### A search over biaxial strain in the (0001) plane for a chosen volume per atom of LiPtF6 (R-3)

Calculations with PBE in SIESTA were used to determine at which biaxial strain in the (0001) plane the volume per atom of LiPtF6 (R-3) came to 12.95 Å³, within 0.02 Å³. Only the settings -0.75, 0, +0.75 and +1.5 % were available for the runs.

The search began at 0 %, which gave 12.82 Å³.

The value so far was too low. Since stretching a crystal usually gives it more volume, the next run used +1.5 %, which gave 13.08 Å³.

A straight line through the last two runs reached the target at about +0.75 %. The nearest available setting was +0.75 %, which gave 12.96 Å³.

The search was therefore finished, having reached 12.95 Å³ within the tolerance.